Goal: among 10 crystals of space group Fm-3m, find one with an elastic constant C44 of 94.5 GPa within 3.0 GPa. The elastic constant C44 is computed with EAM in LAMMPS for one candidate after another. Earlier calculations give the mean nearest-neighbour distance for each candidate, as follows.

```
candidate  mean nearest-neighbour distance (Å)
Mg7Ta                                    3.139
Mg7Ti                                    3.132
Fe3Pd                                    2.522
CuPt7                                    2.736
Au7Pd                                    2.868
Mg7Zr                                    3.140
NiCu7                                    2.553
Fe7Cu                                    2.565
FeCo6Pt                                  2.526
NiMo3                                    2.683
```

Earlier results for crystals of space group Fm-3m show that those with a larger mean nearest-neighbour distance mostly have a lower elastic constant C44. This relation guides the choice among the candidates. The first calculation, for Au7Pd, gives an elastic constant C44 of 46.4 GPa. Since the result is below the target, I picked a crystal with a smaller mean nearest-neighbour distance: Fe3Pd, at 2.522 Å. It gives 100.2 GPa. From the last two runs, a straight line reaches the target at a mean nearest-neighbour distance of about 2.559 Å. I took Fe7Cu (2.565 Å), the nearest one left, and got 79.1 GPa. Linear estimate from the last two results: a mean nearest-neighbour distance of about 2.534 Å. Nearest remaining candidate: FeCo6Pt, with 2.526 Å. Result: 95.0 GPa. The result meets the target value 94.5 GPa, so this is the crystal I was looking for.